Search for a specified lattice parameter c in crystals of space group Cc that contain nitrogen

Which of 12 crystals of space group Cc that contain nitrogen has a lattice parameter c of 5.28 Å, within 0.05 Å? We answer this by calculating the lattice parameter c of one candidate after another with SevenNet-0 in SevenNet. The mean atomic mass of each candidate is already known and is listed below.

| candidate | mean atomic mass (u) |
|---|---|
| AlGaInN3 | 42 |
| TiGeN2O | 33 |
| Ge3Sn3N8 | 49 |
| SiPb2N4 | 71 |
| TiSiN2O | 24 |
| Ge2SiN4 | 33 |
| GaIn2N3 | 57 |
| Si3Ge3N8 | 30 |
| Zr2SiN4 | 38 |
| AlAsN2O | 29 |
| SiGeN2O | 29 |
| Ge2SnN4 | 46 |

Among crystals of space group Cc that contain nitrogen, a higher mean atomic mass mostly goes with a larger lattice parameter c, according to earlier results. The search uses this trend.

1. GaIn2N3 is calculated first and gives a lattice parameter c of 6.55 Å.
2. This is above the target, so a crystal with a lower mean atomic mass is next: AlAsN2O, with 29 u. It gives 5.15 Å.
3. The value is too low. We therefore turn to TiGeN2O, whose mean atomic mass is higher at 33 u, and obtain 5.30 Å.

TiGeN2O meets the target with 5.30 Å, after three runs.